Target for this search: a band gap of 0.36 eV, within 0.06 eV, among 11 crystals of space group Cc. Candidates are calculated in turn with PBEsol in VASP. The mean atomic mass is already known for each candidate and is listed below.

```json
[
  {"candidate": "Zn4SiS6", "mean atomic mass (u)": 44},
  {"candidate": "Ag2PbTe3", "mean atomic mass (u)": 134},
  {"candidate": "Hg4SiS6", "mean atomic mass (u)": 93},
  {"candidate": "ZrSnTe2S2", "mean atomic mass (u)": 88},
  {"candidate": "AlGaInSb3", "mean atomic mass (u)": 96},
  {"candidate": "SiGeSnN4", "mean atomic mass (u)": 39},
  {"candidate": "Ga3P2N", "mean atomic mass (u)": 48},
  {"candidate": "MgAg2GeTeS3", "mean atomic mass (u)": 67},
  {"candidate": "InAgTeSe", "mean atomic mass (u)": 107},
  {"candidate": "LiPSe2", "mean atomic mass (u)": 49},
  {"candidate": "Cd4SiS6", "mean atomic mass (u)": 61}
]
```

For crystals of space group Cc, earlier results indicate that band gap mostly falls where mean atomic mass is higher. The search uses this to pick candidates.

For the first candidate, Ag2PbTe3, the band gap comes out at 0.00 eV.

The value lies below the target. A candidate with a lower mean atomic mass is needed. InAgTeSe, at 107 u, gives 0.00 eV.

Since the result is too low, Hg4SiS6 is chosen next for its lower mean atomic mass of 93 u, and it gives 0.37 eV.

The search is complete after three runs, since this crystal meets the target.